### Ionisation energy across a set of films with (001) faces

Among 11 films with (001) faces, a crystal with an ionisation energy within 0.08 eV of 4.85 eV is sought. Each candidate is calculated in turn with PBEsol, using VASP.

The following table gives each candidate with its mean nearest-neighbour distance, taken from earlier calculations.

```
candidate        crystal structure                   film  mean nearest-neighbour distance (Å)
BaTeO3(001)                 P2_1/m                 13.5 Å                               2.0541
GeSnO4(001)                P-42_1m                 18.3 Å                               1.9328
Ti3S2O4(001)                     –  7 Å, S at the surface                               2.0106
MoPbO4(001)                 I4_1/a                 12.0 Å                               1.8968
PbSe(001)                rock salt                  9.1 Å                               2.9621
MgTiO3(001)                   C2/m                 12.7 Å                               1.9001
TaSeN(001)                  P2_1/c                  5.6 Å                               2.1100
MnWO4(001)                    P2/c                  5.0 Å                               1.8212
Zr2N2O(001)                   Pnma                 16.8 Å                               2.1260
Al2Ge2O7(001)                 C2/c                  4.6 Å                               1.7010
Co2SbAsSe2(001)               P2_1                 11.6 Å                               2.3346
```

For films with (001) faces, earlier results indicate that the ionisation energy is mostly lower where the mean nearest-neighbour distance is larger. The choice of candidates follows this. We start with Ti3S2O4(001), which gives 6.89 eV. The value is too high, so we turn to PbSe(001), whose mean nearest-neighbour distance is larger at 2.9621 Å. Its result is 4.46 eV. Below the target, the search moves to a smaller mean nearest-neighbour distance and takes Co2SbAsSe2(001) (2.3346 Å). This gives 4.80 eV. With a result inside the tolerance, this is the crystal sought, found after three runs.